**The pressure required for a target density in Al3Cu3Ag2 (C2/m)**

At which pressure does Al3Cu3Ag2 (C2/m) attain a density of 7.22 g/cm³, to within 0.02 g/cm³? This was determined from r2SCAN calculations performed with VASP. Calculations are available only at the following settings: 0, 2, 4 and 6 GPa.

At 0 GPa, the calculation gives 7.10 g/cm³.

It is known that pressure raises the density. As the value so far was too low, the search moved to 2 GPa, where the result was 7.21 g/cm³.

The tolerance is thus satisfied, and the search terminates after two runs.